Among 10 films that contain aluminium, we look for an ionisation energy of 6.99 eV, give or take 0.09 eV. The candidates are calculated one after another using PBEsol in Quantum ESPRESSO 7.5. From earlier calculations we already know the band gap of each candidate:

<table>
<tr><th>candidate</th><th>crystal structure</th><th>film</th><th>band gap (eV)</th></tr>
<tr><td>Al2SbP(110)</td><td>–</td><td>9 Å, P at the surface</td><td>0.7</td></tr>
<tr><td>Al3InN4(11-20)</td><td>P3m1</td><td>6.4 Å</td><td>1.5</td></tr>
<tr><td>Al2O3(100)</td><td>C2/m</td><td>5.8 Å</td><td>4.2</td></tr>
<tr><td>AlGaHgO4(11-20)</td><td>R3m</td><td>6.3 Å</td><td>1.7</td></tr>
<tr><td>Al2InSbAs2(100)</td><td>Imm2</td><td>8.4 Å</td><td>0.9</td></tr>
<tr><td>Sc2AlIn2N5(010)</td><td>Imm2</td><td>6.8 Å</td><td>1.0</td></tr>
<tr><td>Al2BN3(10-10)</td><td>–</td><td>8 Å, B at the surface</td><td>3.3</td></tr>
<tr><td>Al5As4P(100)</td><td>Imm2</td><td>8.0 Å</td><td>1.1</td></tr>
<tr><td>Y2ScAlN4(010)</td><td>C2/m</td><td>4.9 Å</td><td>0.6</td></tr>
<tr><td>Al2GaAs2P(100)</td><td>Imm2</td><td>7.9 Å</td><td>1.0</td></tr>
</table>

Earlier results for films that contain aluminium show that those with a larger band gap mostly have a higher ionisation energy. We use this to guide the choice.

For Sc2AlIn2N5(010), the first candidate, we obtain 4.20 eV.

With the result below the target, the next choice is Al2O3(100), which has a larger band gap of 4.2 eV. Its result is 7.04 eV.

That meets the target of 6.99 eV, and this crystal is the one we were after.